This section determines the share of S replaced by Cl that brings the distance to the site's neighbours of Cu2ZnSnS4 (I-4) to 2.591 Å, to within 0.002 Å, using PBEsol as implemented in GPAW. Calculations are available only at the settings 0, 6.25, 12.5 and 25 %.

The first run, at 25 %, gives 2.594 Å. First run: extreme setting, value too high. Only the settings on one side remain, so 6.25 % comes next. Result: 2.578 Å. The target lies between the results at 6.25 % and 25 %, so the next run is made at 12.5 %, between the two. It gives 2.590 Å. That result is within the tolerance, and the search is complete after three runs.